### Finding the biaxial strain in the (001) plane that gives LiCrRu2 (Heusler) a set minimum optical phonon frequency

The task: find the biaxial strain in the (001) plane that gives LiCrRu2 (Heusler) a minimum optical phonon frequency of 83 cm⁻¹, within 1 cm⁻¹. We calculate with PBE in SIESTA. We can run the calculation only at -1, -0.5, 0, +0.5 and +1 %.

The search starts at 0 %, with a result of 89 cm⁻¹. Too high. To find the direction we need a second point. At +0.5 % the result is 83 cm⁻¹. That is close enough to 83 cm⁻¹, and we stop here after two runs.